Goal: find among 10 crystals of space group I4/mcm a crystal whose Debye temperature is 247.6 K, within 8.0 K. Each candidate was calculated separately with PBEsol in VASP.

Values of mean nearest-neighbour distance for all candidates were available from earlier calculations:

```
candidate  mean nearest-neighbour distance (Å)
InTlSe2                                   2.82
SrTe2                                     3.00
Hf2Ga                                     2.76
KHCl2                                     1.98
CuIr2                                     2.39
Sc2Fe                                     2.67
Ta2Si                                     2.59
Hf2Ge                                     2.74
RbInTe2                                   3.04
KInTe2                                    3.03
```

Earlier results for crystals of space group I4/mcm showed that those with a larger mean nearest-neighbour distance mostly have a lower Debye temperature. This guided the choice of candidates.

We started with SrTe2, which gave 198.4 K.

The value was below the target. We moved to a smaller mean nearest-neighbour distance and took InTlSe2 (2.82 Å), which gave 157.6 K.

This went the wrong way for InTlSe2, contrary to the rule of thumb. Clearly the mean nearest-neighbour distance did not account for everything, and the search continued. Since the result was too low, we chose CuIr2, with a smaller mean nearest-neighbour distance (2.39 Å). Its result was 242.6 K.

It was within the tolerance, so this crystal was the one sought and the search stopped.